### Finding the thickness of a film with (110) faces that gives AlAs (zinc blende) the minimum direct gap I want

Which thickness of a film with (110) faces brings the minimum direct gap of AlAs (zinc blende) to 0.585 eV, within 0.050 eV, can be answered with PBE calculations in PySCF, and that is what was done here. Keep in mind that the available settings are limited to 6.1, 10.1, 14.2 and 18.2 Å.

A first calculation at 18.2 Å comes out at 1.553 eV.

The first run used the setting at the very end of the range, and its result was too high, so the search continued with the settings on the only side left, beginning with 14.2 Å. It gave 1.412 eV.

The last step went the right way but not far enough, so the next run is further on at 10.1 Å, giving 1.301 eV.

The direction was right, but the step was too small. Going further, to 6.1 Å, yields 0.557 eV.

This is close enough to the target of 0.585 eV, and the search ends after four runs.